## Volume per atom of AlInAs2 (R3m) as a function of biaxial strain in the (0001) plane

We look for the biaxial strain in the (0001) plane at which AlInAs2 (R3m) has a volume per atom of 25.059 Å³, within 0.050 Å³. The runs use PBEsol in Quantum ESPRESSO 7.5. Admissible settings: -1, 0, +1 and +2 %. No intermediate values can be computed.

The first run, at +2 %, gives 26.155 Å³. The current result is too high. It is known that stretching a crystal usually gives it more volume. The search therefore moves to 0 %, which yields 25.427 Å³.

The linear estimate from the last two runs is about -1.0 %. The next run is at the nearest setting, -1 %, and gives 25.068 Å³. The tolerance is met, so no further run is needed.